Among 14 crystals that contain titanium, the aim is a volume per atom of 10.5 Å³ (tolerance 0.4 Å³). Candidates are calculated one by one using r2SCAN in VASP 6.6.1.

For all candidates, the mean atomic mass is available beforehand:

\begin{tabular}{lrr}
\hline
candidate & structure & mean atomic mass (u) \\
\hline
Ti2AlC & P6\_3/mmc & 34 \\
TiO & WC type & 32 \\
TiAl3 & Pmmn & 32 \\
TiSe & NiAs type & 63 \\
Ti2O3 & R-3c & 29 \\
TiCO3 & R-3c & 22 \\
TiSe2 & CdI2 type & 69 \\
TiAl3 & I4mm & 32 \\
TiNi & P2\_1/m & 53 \\
TiO2 & P2\_1/c & 27 \\
TiNCl & Pmmn & 32 \\
TiCd & P4/nmm & 80 \\
TiOs3 & Cu3Au type & 155 \\
TiAl3 & R3m & 32 \\
\hline
\end{tabular}

Guided by earlier results for crystals that contain titanium, in which the volume per atom is mostly larger where the mean atomic mass is higher, the search proceeds accordingly. Starting with TiO2, we obtain a volume per atom of 9.7 Å³. The value is too low. Next comes Ti2AlC, with a higher mean atomic mass of 34 u, giving 13.9 Å³. To lower the result, the search moves to a lower mean atomic mass with Ti2O3 (29 u), which gives 10.4 Å³. After three runs, this crystal is identified as the one sought.